The surface energy of WN (WC type) depends on the thickness of a film with (11-20) faces, and MACE-MPA-0 runs in MACE are used to find where it reaches 2.256 J/m², within 0.007 J/m². The workflow accepts 5.7, 7.2, 8.6 and 10 Å as settings and no others.

The first run, at 5.7 Å, gives 2.110 J/m². Only settings on one side of the first run remain, since that run sat at the end of the range and fell below the target. Running 7.2 Å gives 2.187 J/m².

The last step was in the right direction but short of the target. The run at 8.6 Å yields 2.224 J/m². The result moved toward the target but fell short, so the next run is at 10 Å, further on. It gives 2.253 J/m². The result matches the target 2.256 J/m² within the tolerance, so no further runs are needed.